# Screening crystals of four elements for a target bulk modulus

Which of 11 crystals of four elements has a bulk modulus of 25.01 GPa, to within 1.00 GPa? We calculate the bulk modulus for one candidate at a time, using PET-OMat-S+D3(BJ) in UPET.

Earlier calculations give the volume per atom for every candidate, as shown here.

```
candidate     structure  volume per atom (Å³)
Bi6Te3Se2S4          Cm                  28.8
W2Mo2Te3Se5        P3m1                  21.5
Zn3Cd2SeS4          R3m                  22.3
MgZnBr3Cl           P-1                  25.0
GaInTeSe             Cm                  30.3
Al3Ga2InSb6          Pm                  29.9
Zn2Cd2Se3S         Fmm2                  24.7
Bi2Sb2Se3S3         R3m                  26.1
MgGeSbAs     I2_12_12_1                  27.6
Cs2SrZnBr6         I4/m                  34.9
Sb4Te3Se2S           Cm                  28.5
```

Among crystals of four elements, a larger volume per atom has mostly gone with a lower bulk modulus in earlier results, and this helps us decide what to try next.

First, Bi2Sb2Se3S3: the calculation gives 33.62 GPa. Since the value is too high, we look for a larger volume per atom. Sb4Te3Se2S has 28.5 Å³, and its result is 34.31 GPa. This time the rule of thumb fails: Sb4Te3Se2S is further from the target than before. So volume per atom is not all that counts, and we keep going. We are above the target, so we go to GaInTeSe, whose volume per atom is larger at 30.3 Å³. This gives 25.58 GPa. This is within the tolerance, so this crystal is the one we were looking for.